For Zn2SeS (Cm), the biaxial strain in the (100) plane giving a volume per atom of 21.24 Å³, with a tolerance of 0.02 Å³, was searched for. The calculations were carried out at the Stillinger-Weber level using LAMMPS. For this search, computations are limited to the settings -1, -0.5, 0, +0.5 and +1 %.

Initially, 0 % was used, and 21.44 Å³ was obtained. So far the result is too high. It is known that stretching a crystal usually gives it more volume. Accordingly, -1 % is chosen as the next setting, and 21.19 Å³ is obtained. The target falls between the values obtained at -1 % and 0 %. An intermediate run at -0.5 % gave 21.31 Å³. Between -1 % and -0.5 %, which are neighbours among the available settings, the target of 21.24 Å³ is passed, but neither of their results falls within the tolerance. The result closest to the target is that of -1 %, with 21.19 Å³. By a straight line between the two results, the target would be reached at about -0.79 %.